Target: a minimum direct gap of 1.28 eV (tolerance 0.09 eV) among 11 crystals that contain indium. I run PBEsol0 in the unnamed code on one candidate after another. Structure relaxation was done earlier, with PBEsol.

Known mean atomic mass of each candidate:

| candidate | structure | mean atomic mass (u) |
|---|---|---|
| Ga5InN6 | R3 | 45.62 |
| Ga3In2P5 | R3m | 59.37 |
| GaInN2 | Cm | 53.14 |
| Sr2VInS6 | Pmm2 | 53.34 |
| In2AsP | P3m1 | 83.88 |
| ScAlGa4In2Se12 | P1 | 76.41 |
| In2Ag3BiO6 | C2/m | 71.52 |
| Ba3In2O6 | I4/mmm | 67.06 |
| CuInS2 | I-42d | 60.62 |
| InFeO3 | R32 | 43.73 |
| AlIn4As3P2 | I-4m2 | 77.30 |

Earlier results for crystals that contain indium show that those with a higher mean atomic mass mostly have a smaller minimum direct gap. I use this to choose the next candidate. The first crystal I calculate is Ba3In2O6, with a minimum direct gap of 3.46 eV. The result is too high. Next is In2AsP, with a mean atomic mass of 83.88 u, which is higher. It gives 1.33 eV. This is the crystal sought. Search finished after two runs.